Which of 10 films that contain sulfur has an ionisation energy of 6.071 eV, within 0.040 eV? We calculate the ionisation energy with PBE in Quantum ESPRESSO 7.5, one candidate at a time.

For each candidate, the band gap is already known from earlier calculations:

```
candidate       crystal structure   film  band gap (eV)
AgPS3(110)                   C2/m  5.7 Å            1.5
ZnS(110)              zinc blende  9.6 Å            2.3
Zn5Se3S2(100)               I-4m2  8.0 Å            2.0
WSBr(001)                   F-43m  5.0 Å            0.3
Au2S3(010)                   Fdd2  7.2 Å            0.4
Rh2S3(0001)                  R-3c  7.9 Å            0.2
CuAgS(010)                   Cmcm  6.8 Å            0.7
Cd2SeS(11-20)                P3m1  8.6 Å            1.7
Mg4CdS5(11-20)                R3m  6.1 Å            2.6
Cd4Se3S(010)                   Cm  8.7 Å            1.6
```

Earlier results for films that contain sulfur guide the search. In these crystals, the ionisation energy is mostly higher when the band gap is larger.

A first calculation for Cd4Se3S(010) yields 5.881 eV.

Since the value is too low, we choose Zn5Se3S2(100), with a larger band gap of 2.0 eV. The calculation gives 5.788 eV.

Against the rule of thumb, Zn5Se3S2(100) takes us further from the target. The band gap does not decide the outcome alone. A larger band gap should raise the value, so we try ZnS(110) (2.3 eV) and find 6.076 eV.

This value meets the target of 6.071 eV, so the search has found its crystal.